The task is to find the pressure at which the lattice parameter c of BaSrZr2O6 (P4/mmm) reaches 4.1887 Å, within 0.0030 Å. We answer this with PET-OMat-S calculations in UPET 0.3.1. You can pick from 0, 1.5, 3, 4.5 and 6 GPa, and no other settings are possible for the runs.

Starting at 0 GPa, we obtain 4.2024 Å.

The result so far is too high. Since pressure usually shortens the lattice parameters, the next run uses 1.5 GPa, which gives 4.1887 Å.

That is close enough to 4.1887 Å, and the search ends after two runs.